The task is to find, among 8 crystals that contain phosphorus, a crystal with a static permittivity of 10.06, within 0.20. We calculate the static permittivity for one candidate after another, with PBEsol in VASP.

For reference, we list the band gap of each candidate. These values come from earlier calculations.

```
candidate,structure,band gap (eV)
NaSrP,half-Heusler,1.565
Al5As3P2,I-4m2,1.295
LiMgP,half-Heusler,1.400
LiAg2PS4,I-42m,1.645
RbPTeH2O3,Cm,2.827
SiBPN4,R3,4.099
Al3GaAs2P2,P3m1,1.264
Al2Ga2InP5,Imm2,1.324
```

The choice is guided by what earlier results show for crystals that contain phosphorus. Within this group, a larger band gap mostly comes with a lower static permittivity.

1. The first candidate is SiBPN4, and its static permittivity comes out as 6.70.
2. We are below the target, and a crystal with a smaller band gap comes next: LiAg2PS4, at 1.645 eV. Its result is 9.09.
3. This is too low, so we turn to a crystal with a smaller band gap: Al3GaAs2P2, whose band gap is 1.264 eV. It gives 11.81.
4. A linear estimate gives a band gap of about 1.509 eV. Among the remaining candidates, NaSrP comes closest at 1.565 eV. It gives 10.11.

This is close enough to the target, so we have found the crystal in question.